### Pressure required for a target lattice parameter c in AlGaBN3 (P3m1)

The question is which pressure brings the lattice parameter c of AlGaBN3 (P3m1) to 7.223 Å, with a tolerance of 0.005 Å. It is answered with PBE calculations in Quantum ESPRESSO. The available settings are limited to 0, 4, 8 and 12 GPa.

A first run at 0 GPa yields 7.323 Å. The next run uses 8 GPa and gives 7.255 Å. It was chosen because the value so far is too high and pressure usually shortens the lattice parameters.

The last two runs define a straight line that meets the target at about 11.8 GPa. Running at the nearest available setting, 12 GPa, gives 7.224 Å. This is within the tolerance, and the search ends here.